### Finding the strain along [010] under uniaxial stress that gives Cd8Te5Se3 (Pm) the wanted volume per atom

At which strain along [010] under uniaxial stress does the volume per atom of Cd8Te5Se3 (Pm) reach 31.48 Å³, within 0.02 Å³? I answer this question with bond-order calculations in LAMMPS 22 Jul 2025. The settings at which I am able to carry out runs are -3.6, -2.4, -1.2 and 0 %.

I start with a run at -1.2 % and obtain 31.33 Å³. My result is too low at this point. Since stretching a crystal usually gives it more volume, the next setting should be 0 %. It gives 31.47 Å³. This result lies within the tolerance of the target value, so no further run is needed.